### Biaxial strain in the (001) plane and the volume per atom of Si3GeSnC3 (C2)

This entry tracks a search over biaxial strain in the (001) plane for Si3GeSnC3 (C2). The target is a volume per atom of 14.493 Å³ within 0.060 Å³, and each run uses PBEsol in GPAW 26.7.0. Runs can be done at 0, +1.5, +3 and +4.5 % only.

First run at +4.5 %: 14.668 Å³. Because stretching a crystal usually gives it more volume, a value that is too high means stepping toward +1.5 %. Result: 14.094 Å³. Fitting a straight line to the last pair of runs points to about +3.6 %. At +3 %, the nearest setting on offer, the result is 14.380 Å³. Outcome: nothing within tolerance. Results for the neighbouring settings +3 % and +4.5 % lie on either side of 14.493 Å³. +3 % comes closest with 14.380 Å³, and a straight line between the two reaches the target at about +3.6 %.